Among 11 crystals that contain indium, we look for a mean nearest-neighbour distance of 2.25 Å, within 0.01 Å. The mean nearest-neighbour distance of each candidate is calculated in turn, with GFN1-xTB in tblite. For every candidate we already know the mean atomic mass, as the following table shows.

```
candidate    structure  mean atomic mass (u)
Al2Ga3InP6          Cm                 46.98
Ga3InAs4         P-4m2                 77.96
Al4GaInB2P8         Pm                 35.12
In6P5N            C222                 71.48
Al2Ga5InP8          Cm                 47.82
In2AsP           F-43m                 83.88
GaInP2            Amm2                 61.62
AlGaIn4As6        P3m1                 83.79
In4As3P           Cmm2                 89.38
ScGa2In3N6          Cm                 51.08
In6AsP5           Pmm2                 76.56
```

Earlier results for crystals that contain indium suggest a trend: a higher mean atomic mass usually comes with a larger mean nearest-neighbour distance. The choice of candidates follows this trend.

We start with In2AsP. Its mean nearest-neighbour distance is 2.59 Å.

That is too high, so we turn to a crystal with a lower mean atomic mass: Al2Ga5InP8, with 47.82 u. It gives 2.42 Å.

To bring the result down, we pick a crystal with a lower mean atomic mass, namely Al4GaInB2P8 at 35.12 u. The calculation gives 2.25 Å.

This crystal meets the target of 2.25 Å within the tolerance, so it is the one we were looking for. The search took three runs.